This search covers 13 crystals of four elements and looks for a mean nearest-neighbour distance of 2.1096 Å within 0.0300 Å, using SCAN as implemented in VASP 6.6.1 for one candidate after another. Below is the mean atomic mass of each candidate, known before the search starts.

```
candidate            mean atomic mass (u)
CsLaTa2O6 (Fm-3m)                      73
Al3AsPN (P3m1)                         33
BaSrTi2O6 (Pmm2)                       42
BaGe2PbO6 (P4/mmm)                     59
Sc4Au4GeSn3 (P-43m)                   116
BaHfSb2O8 (P-3m1)                      57
CaPtB2O6 (R-3)                         35
WMoSi2Ge2 (P4mm)                       80
Sr2ZrPbO6 (Fm-3m)                      57
LiY3Te2S3 (P-62m)                      69
HfTiGe2O8 (P-1)                        42
Y2Sc5InN8 (C222)                       39
Sr2NiWO6 (Fm-3m)                       51
```

For crystals of four elements, earlier results show a mean nearest-neighbour distance that is mostly larger where the mean atomic mass is higher. We let this guide which candidate to try. The first candidate is CsLaTa2O6. Its mean nearest-neighbour distance comes out as 2.2050 Å. The result is above the target. We move to a lower mean atomic mass and pick BaGe2PbO6 (59 u), which gives 2.0915 Å. That is close enough to 2.1096 Å, and this crystal is the one we were after.